# Tuning the band gap of Sb2Te2Se (single layer) by biaxial strain in its plane

Calculations with PBE in the unnamed code were used to locate the biaxial strain in its plane at which the band gap of Sb2Te2Se (single layer) came to 0.495 eV, within 0.020 eV. Only the settings 0, +1.2, +2.4 and +4.8 % were available for the calculations.

A first calculation was performed at 0 % and yielded 0.646 eV.

An extreme setting was used first, and its result was too high. This left settings on one side only. Of these, +2.4 % was calculated next, with a result of 0.426 eV.

Drawing a straight line through the last two points gave an estimate of about +1.6 %. The nearest available setting was +1.2 %, which gave 0.536 eV.

Although the target of 0.495 eV lay between the results for the neighbouring settings +1.2 % and +2.4 %, neither was within the tolerance, and the search therefore found no suitable setting. The best result was 0.536 eV, for +1.2 %. Interpolating linearly between the two gave an estimate of about +1.6 %.